At which share of Se replaced by Te does the maximum zone-centre vibration frequency of HfSeS (single layer) reach 296.61 cm⁻¹, within 1.00 cm⁻¹? We answer this with PET-MAD-S 1.6 calculations in UPET 0.3.1. Runs are only possible at the following settings: 0, 25, 50, 75 and 100 %.

Our first run is at 25 % and gives 299.25 cm⁻¹. Since the result is too high and the direction is not yet known, a second run at 50 % is needed. It yields 295.96 cm⁻¹. With the result inside the tolerance around the target of 296.61 cm⁻¹, the search is complete.